Which of the 10 crystals of space group I-4m2 reaches a maximum zone-centre phonon frequency without LO shift of 786.43 cm⁻¹, within 20.00 cm⁻¹? The candidates are calculated in turn with r2SCAN+D3(BJ)-ATM, using the unnamed plane-wave code.

For each candidate, the volume per atom has already been calculated. These values are collected in the following table.

| candidate | volume per atom (Å³) |
|---|---|
| TiSiO4 | 9.958 |
| TiGeO4 | 10.919 |
| Zn2CdTe3 | 30.267 |
| LuTaSi2O8 | 10.750 |
| Zr2SiGeO8 | 11.318 |
| ZrHfO4 | 14.123 |
| TiSnO4 | 12.550 |
| SiGeSn2O8 | 10.936 |
| YTaSi2O8 | 10.954 |
| ZrTiO4 | 12.798 |

Earlier results for crystals of space group I-4m2 show that those with a larger volume per atom mostly have a lower maximum zone-centre phonon frequency without LO shift. This guides the choice of the next candidate.

Starting with ZrHfO4, the maximum zone-centre phonon frequency without LO shift is found to be 641.42 cm⁻¹. Too low. We move to a smaller volume per atom and take TiGeO4, whose volume per atom is 10.919 Å³. The result is 767.33 cm⁻¹. After two runs, TiGeO4 is found to have 767.33 cm⁻¹, which meets the target of 786.43 cm⁻¹.